The aim is to find the biaxial strain in the (0001) plane at which the in-plane stress of TaCr5N6 (P-6m2) reaches 18.80 GPa, within 2.00 GPa. Calculations with PBE in VASP 6.6.1 answer this. Runs were possible only at the settings -3, -1.5, +1.5 and +3 %.

Run one is at −1.5 %, with a result of −11.48 GPa.

The value obtained so far is too low. Since more stretching needs more tensile stress, the search moves to +3 %. This run gives 18.79 GPa. The tolerance is met, and the search stops after two runs.